This entry documents a search among 15 films with (100) faces that contain copper for a surface energy of 1.705 J/m² (tolerance 0.030 J/m²), evaluating candidates individually with EAM in LAMMPS 22 Jul 2025. For reference, the mean nearest-neighbour distances of the candidates, taken from earlier calculations, are as follows.

| candidate | crystal structure | film | mean nearest-neighbour distance (Å) |
|---|---|---|---|
| Al4Cu3(100) | C2/m | 8.8 Å | 2.552 |
| NiCu2Ag(100) | I-4m2 | 5.5 Å | 2.577 |
| Al6Cu(100) | C2/m | 5.6 Å | 2.609 |
| TiAl2Cu(100) | Imm2 | 5.5 Å | 2.675 |
| AlCu8(100) | I4/mmm | 7.6 Å | 2.531 |
| CoNiCu2(100) | I-4m2 | 3.5 Å | 2.487 |
| Al2CuAg(100) | Imm2 | 4.4 Å | 2.656 |
| Cu3Pt(100) | P2/m | 4.2 Å | 2.389 |
| Co3NiCu2(100) | C2/m | 6.2 Å | 2.483 |
| CoNiCu(100) | Imm2 | 4.9 Å | 2.474 |
| CoNiCuMo(100) | I-4m2 | 7.2 Å | 2.489 |
| CoCu(100) | C2/m | 12.3 Å | 2.498 |
| CuAu(100) | Pmmn | 7.0 Å | 2.564 |
| TiCu(100) | P4/nmm | 4.7 Å | 2.607 |
| CuAu2Pt3(100) | C2/m | 17.3 Å | 2.666 |

The choice of candidate is guided by earlier results for films with (100) faces that contain copper: where the mean nearest-neighbour distance is larger, the surface energy is mostly lower.

The first calculation, for Co3NiCu2(100), yields 1.754 J/m².

The value is above the target. Next comes a crystal with a larger mean nearest-neighbour distance: CoCu(100), at 2.498 Å. Its result is 1.691 J/m².

This value lies within the tolerance, which identifies the crystal sought. The search stops after two runs.